Targeting a given band gap within crystals that contain nitrogen

The search covers 12 crystals that contain nitrogen, looking for a band gap of 1.36 eV with a tolerance of 0.10 eV. Each candidate is calculated separately with HSE06@PBE in GPAW. All structures were first relaxed with r2SCAN and then used for these calculations. The table gives the known mean atomic mass of every candidate.

| candidate | structure | mean atomic mass (u) |
|---|---|---|
| SiGe3Sn2N8 | Pm | 42.5 |
| Ge2SnN4 | Pm | 45.7 |
| Zr3N4 | Fd-3m | 47.1 |
| YGaN2 | C2/m | 46.7 |
| Sr3Si6N2O12 | P-3 | 28.3 |
| InNO4 | P3_121 | 32.1 |
| Al6AsN5 | Cm | 25.6 |
| Hf2N2O | P-1 | 80.2 |
| P3N5 | Imm2 | 20.4 |
| NaNO3 | R3m | 17.0 |
| ZnSnN2 | Pna2_1 | 53.0 |
| AlIn2BN4 | Cm | 40.4 |

Earlier results for crystals that contain nitrogen show that those with a higher mean atomic mass mostly have a smaller band gap, and this guides the choice of candidates. For SiGe3Sn2N8, the first candidate, the result is 2.79 eV. This is too high, so a crystal with a higher mean atomic mass is next: ZnSnN2, with 53.0 u. It gives 1.33 eV. This is the crystal that matches 1.36 eV, found after two runs.